## Strain along [0001] under uniaxial stress required for a target mean nearest-neighbour distance in Ti (hcp)

For Ti (hcp), runs with PBE in VASP were used to locate the strain along [0001] under uniaxial stress that gives a mean nearest-neighbour distance of 2.877 Å ± 0.002 Å. Results exist for the settings 0, +0.75, +1.5 and +2.25 % only. Intermediate settings were not computed.

The first run, at +0.75 %, gives 2.889 Å. As stretching a crystal usually moves its atoms apart, and the value obtained so far was too high, the search continued with 0 %. The result was 2.877 Å. The result is close enough to 2.877 Å, so no further runs are needed. The search took two runs.